**The share of Si replaced by Ge at which SiO2 (Fd-3m) attains a prescribed volume per atom**

This section seeks the share of Si replaced by Ge for which SiO2 (Fd-3m) attains a volume per atom of 17.408 Å³, allowing a deviation of 0.200 Å³. The volume per atom is calculated with MACE-MPA-0 using MACE 0.3.16. Runs were possible at 0, 25, 50, 75 and 100 % only, and the discussion below is confined to these settings.

The search begins at 75 %, where the result is 20.232 Å³.

The value lies above the target. To establish the direction of the dependence, the calculation is repeated at 50 %, where the result is 19.183 Å³.

A linear estimate based on the last two runs places the target near 8 %. The closest setting that can be used is 0 %, and there the result is 17.290 Å³.

The result agrees with the target of 17.408 Å³ to within the tolerance, so no further runs are required.